Which of 11 crystals that contain antimony has a Debye temperature of 247.9 K, within 3.0 K? We calculate the Debye temperature with PET-OMat-S+D3(BJ) in UPET, one candidate at a time.

The volume per atom of each candidate is known from earlier calculations and is listed in the table below.

```
candidate            volume per atom (Å³)
Al2InSbAs2 (I-4m2)                 26.678
Ga4Sb2AsP (I-42m)                  25.056
In4BSb3As2 (Cm)                    28.403
AlGaInSb2As (Pm)                   28.761
AlGa4InSb6 (R3)                    29.869
Ga2InSb3 (C222)                    30.788
Ga2InSb3 (P6_3mc)                  30.896
Ga3SbAsP (Imm2)                    23.836
In5Sb2As3 (C2)                     31.033
Ga4In2Sb3As3 (P3m1)                27.732
Sb4Te5Se (Cm)                      30.857
```

Earlier results for crystals that contain antimony show that those with a larger volume per atom mostly have a lower Debye temperature, and we use this to guide the choice.

First, In5Sb2As3 is calculated, with a result of 211.0 K. This is too low, so we move to a crystal with a smaller volume per atom: AlGaInSb2As, with 28.761 Å³. It gives 245.5 K. This crystal meets the target within the tolerance, and no further candidates need to be checked.